**The biaxial strain in the (0001) plane at which Al2Ga3InAs6 (P31m) reaches the density I was after**

My question here is simple: what biaxial strain in the (0001) plane brings the density of Al2Ga3InAs6 (P31m) to 4.55 g/cm³, give or take 0.01 g/cm³? To find out, I ran MACE-MPA-0 calculations in MACE 0.3.16. Only the following settings could be computed: -0.8, 0, +0.8 and +1.6 %.

I started at 0 % and got 4.66 g/cm³. So far the value was too high. It is well established that stretching a crystal usually lowers its density, so the next setting to try was +1.6 %, and it gave 4.55 g/cm³. Since this is within the tolerance, there was no need for another run.